## Identification of a crystal with a specified maximum zone-centre phonon frequency without LO shift among crystals with the wurtzite structure

A maximum zone-centre phonon frequency without LO shift of 208.5 cm⁻¹, within 8.0 cm⁻¹, is to be found among 9 crystals with the wurtzite structure. Calculations with PET-MAD-S 1.6 in UPET are carried out for one candidate at a time.

Values of the mean nearest-neighbour distance are available from earlier calculations for all candidates and are summarised in the following table.

| candidate | mean nearest-neighbour distance (Å) |
|---|---|
| HgTe | 2.8402 |
| HgS | 2.5685 |
| InSb | 2.8312 |
| AlAs | 2.4584 |
| CdS | 2.5410 |
| MgTe | 2.8000 |
| HgSe | 2.6824 |
| MgS | 2.4513 |
| InN | 2.1592 |

The choice is guided by a trend seen in earlier results for crystals with the wurtzite structure: among them, a larger mean nearest-neighbour distance mostly goes with a lower maximum zone-centre phonon frequency without LO shift. For the first candidate, MgTe, the calculation gives 278.6 cm⁻¹. To lower the result, a crystal with a larger mean nearest-neighbour distance is required, and HgTe, with 2.8402 Å, is selected. It gives 139.7 cm⁻¹. The value is too low. The next candidate is therefore InSb, whose mean nearest-neighbour distance is smaller, at 2.8312 Å, and for which 175.5 cm⁻¹ is obtained. The search closes without a crystal being identified. From the values computed so far and from the guiding rule, a mean nearest-neighbour distance between 2.8000 Å and 2.8312 Å is indicated for the sought crystal. No candidate that remains untried lies within this range. The nearest value, 175.5 cm⁻¹, was found for InSb.